Goal: find the pressure at which CoSi2 (fluorite) has a density of 5.106 g/cm³, give or take 0.007 g/cm³. Method: PBEsol in GPAW 26.7.0. Calculations were possible at 0, 2, 4 and 6 GPa, and at no other settings.

Starting at 0 GPa gives 5.057 g/cm³. Pressure raises the density. Given that the value is too low, 4 GPa is the sensible next setting, and it gives 5.158 g/cm³. A linear estimate gives about 1.9 GPa. The closest available setting is 2 GPa, with 5.109 g/cm³. This one is inside the tolerance, and the search ends with three runs.